### Finding the biaxial strain in the (0001) plane that gives ZrHf3Nb2N6 (P3m1) a chosen volume per atom

We want the biaxial strain in the (0001) plane at which ZrHf3Nb2N6 (P3m1) has a volume per atom of 11.59 Å³, within 0.02 Å³. To find it, runs are made with PBE in VASP. Runs are possible at -1.2, 0, +1.2 and +2.4 % and at no other settings.

The first run, at -1.2 %, gives 11.32 Å³. The current value is too low. It is known that stretching a crystal usually gives it more volume, so the appropriate next step is +1.2 %, for which the value is 11.59 Å³. The result falls within the tolerance, so no further runs are needed. In all, two runs were made.